Which of these 11 films that contain indium reaches a surface energy of 2.393 J/m² within 0.030 J/m²? Running them in turn with PET-OMat-S in UPET 0.3.1.

Known from earlier runs: the mean nearest-neighbour distance of each candidate. See the table.

```
candidate        crystal structure    film  mean nearest-neighbour distance (Å)
InTe(001)                rock salt   6.3 Å                                3.026
La3In(111)              Cu3Au type   8.8 Å                                3.484
AlIn2P2N(11-20)               P3m1   5.8 Å                                2.246
AlGaInSb3(100)                Imm2   8.9 Å                                2.723
In5As4P(100)                   I-4  19.1 Å                                2.637
Al2InAs3(010)                 Imm2   6.2 Å                                2.500
Al2GaInN4(100)                 I-4   9.1 Å                                1.880
InAuTeSe(11-20)                R3m   9.1 Å                                2.618
Ga2In3(100)                 I4/mmm   6.9 Å                                2.983
YSc2In2N5(110)                I4mm   9.4 Å                                2.247
GaInO3(100)                   C2/m  19.1 Å                                1.928
```

We pick using a trend seen before in films that contain indium. Those with a larger mean nearest-neighbour distance mostly have a lower surface energy. The trend is not assumed beyond films that contain indium.

1. Started with La3In(111). Got 0.614 J/m².
2. Under target, so smaller mean nearest-neighbour distance next. Candidate AlIn2P2N(11-20), mean nearest-neighbour distance 2.246 Å. Result: 0.717 J/m².
3. This is below the target, so a crystal with a smaller mean nearest-neighbour distance is next: Al2GaInN4(100), with 1.880 Å. It gives 2.390 J/m².

This crystal is the one we wanted. Search done after three runs.